At which pressure does Al3InAs4 (P2/m) have a density of 5.239 g/cm³, within 0.020 g/cm³? The calculations below, done with rev-vdW-DF2 in CP2K, answer this. We can only run the calculations at 0, 2.5, 5 and 7.5 GPa.

I started at 0 GPa, which gives 5.078 g/cm³. The value so far is too low. Since pressure raises the density, the next run was 2.5 GPa, which gave 5.246 g/cm³. The result is within the tolerance. The search is finished after two runs.